# Which of the crystals of four elements has the wanted formation energy

Question: which of these 12 crystals of four elements reaches a formation energy of -2.21 eV/atom, within 0.09 eV/atom? I answer it by calculating candidates one by one with vdW-DF in SIESTA 5.4.2. Here is the mean nearest-neighbour distance of each candidate as known from earlier calculations.

| candidate | structure | mean nearest-neighbour distance (Å) |
|---|---|---|
| Na2LiAg2F5 | Imm2 | 2.3272 |
| Ti2BiSbO6 | Cm | 2.0143 |
| ScTaPb2O6 | Amm2 | 2.0889 |
| TiTa2CN2 | Cm | 2.1061 |
| NbWCN | R3m | 2.1825 |
| Na2Au2TeSe | Amm2 | 2.8846 |
| CaZrSeC | P3m1 | 2.2958 |
| SiGeSnO6 | P1 | 1.7458 |
| Ti2Cu3IrW2 | I4mm | 2.6430 |
| Nb4Mo2C3N3 | P3m1 | 2.2096 |
| Sr2TiRuO6 | I4/m | 2.1309 |
| Sr2ZrTiO6 | Fm-3m | 2.1804 |

Earlier results for crystals of four elements show that those with a larger mean nearest-neighbour distance mostly have a higher formation energy. I use this to choose the next candidate.

My first choice is NbWCN, which gives -0.46 eV/atom. Too high. I move to a smaller mean nearest-neighbour distance and choose Ti2BiSbO6 (2.0143 Å), which gives -2.24 eV/atom. This is the crystal I was looking for, found after two runs.